Using VASP and PBEsol, we search for the biaxial strain in the (010) plane at which Rb2TeO3 (C2/m) reaches a volume per atom of 22.65 Å³ within 0.06 Å³. Calculations are available only at the following settings: -2, -1, 0, +1 and +2 %.

At 0 %, the first result is 23.11 Å³. Physics tells us that stretching a crystal usually gives it more volume. With the current value too high, the search moves to −2 %, which gives 22.53 Å³. Now the target is bracketed by −2 % and 0 %. A run at −1 % yields 22.82 Å³. Both neighbours, −2 % and −1 %, miss the target of 22.65 Å³, although it lies between their results. The nearer is −2 %, with 22.53 Å³. By linear interpolation, the target would be met at about −1.6 %.